A crystal with the target Fermi velocity among crystals that contain gallium

The question is which of 11 crystals that contain gallium reaches a Fermi velocity of 6.858 ×10⁵ m/s within 0.200 ×10⁵ m/s. Each candidate gets its own PBE calculation in ABINIT 10.8.3. From earlier calculations I already have the volume per atom for every candidate, listed below.

| candidate | volume per atom (Å³) |
|---|---|
| GaSb (WC type) | 24.26 |
| TiGa2Ag (Heusler) | 16.78 |
| GaInAsN (Pmm2) | 19.47 |
| GaAuBi2 (P4/mmm) | 25.13 |
| ZnGa2Pt (P-3m1) | 18.16 |
| AlGaSbN (P-6m2) | 20.98 |
| GaTlBi2 (P4/mmm) | 29.69 |
| GaSbAsN (Pmm2) | 20.12 |
| GaFe3 (Cu3Au type) | 12.26 |
| AlGaSbN (Pmm2) | 18.95 |
| GaRu (CsCl type) | 13.89 |

Earlier results for crystals that contain gallium show that those with a larger volume per atom mostly have a higher Fermi velocity. I use this to guide the choice.

For AlGaSbN (P-6m2), the first candidate, I get 2.962 ×10⁵ m/s. That is too low, so I take a crystal with a larger volume per atom: GaTlBi2, with 29.69 Å³. It gives 6.968 ×10⁵ m/s. This crystal meets the target within the tolerance, and I stopped after two runs.